Be2SeS (I-42d): the strain along [100] under uniaxial stress that gives a chosen c-axis lattice thermal conductivity at 300 K

The c-axis lattice thermal conductivity at 300 K of Be2SeS (I-42d) is to be brought to 56.57 W/(m K), within 0.20 W/(m K), by choosing the strain along [100] under uniaxial stress. The calculations use VASP with PBEsol. Calculations can be done at -0.8, 0, +0.8 and +1.6 % and at no other setting.

A first calculation at +0.8 % yields 58.34 W/(m K). Too high as it stands, the result leaves the direction open, so a second run is made at 0 %, giving 60.99 W/(m K). By a linear estimate from the last two runs, the target lies at about +1.33 %. The next run is at +1.6 %, the nearest available setting, and gives 56.53 W/(m K). This is within the tolerance, and the search ends.